Among 15 crystals that contain lithium, we look for a bulk modulus of 73 GPa, within 3 GPa. The bulk modulus of each candidate is calculated in turn, with SevenNet-0 in SevenNet.

The following table gives the formation energy for each candidate, as obtained in earlier calculations.

\begin{tabular}{lrr}
\hline
candidate & structure & formation energy (eV/atom) \\
\hline
Li4TaAlO6 & Amm2 & -2.5210 \\
LiTaNbAgO6 & C2 & -2.2216 \\
LiPbBO4 & I-4 & -1.6795 \\
Na2LiSbO4 & P-6m2 & -1.3604 \\
Ca4Li5Al3 & P2/m & -0.1497 \\
LiAg & CsCl type & -0.2212 \\
LiMn2Se4 & spinel & -0.5701 \\
Li2TaPO6 & R-3 & -2.3269 \\
Ba2LiGaO4 & P4/mmm & -2.1417 \\
Li3Al2Bi2 & C2/m & -0.2175 \\
Li2Ag2SO & Immm & -0.8247 \\
Li8H6BrClO6 & Pm & -1.6382 \\
Li6Hf2S7 & C2/c & -1.4475 \\
Li2CdSnS4 & I-42m & -0.8659 \\
Li2MgSnSe3S & Pc & -0.9795 \\
\hline
\end{tabular}

For crystals that contain lithium, earlier results give a useful rule: the formation energy and the bulk modulus mostly move in opposite directions, so a higher formation energy points to a lower bulk modulus. We let this guide the search.

Our first calculation is for Li6Hf2S7, with a result of 45 GPa.

We fell short, so next comes Ba2LiGaO4, whose formation energy of −2.1417 eV/atom is lower. Its result is 75 GPa.

That is within the tolerance, so this crystal is the one we wanted.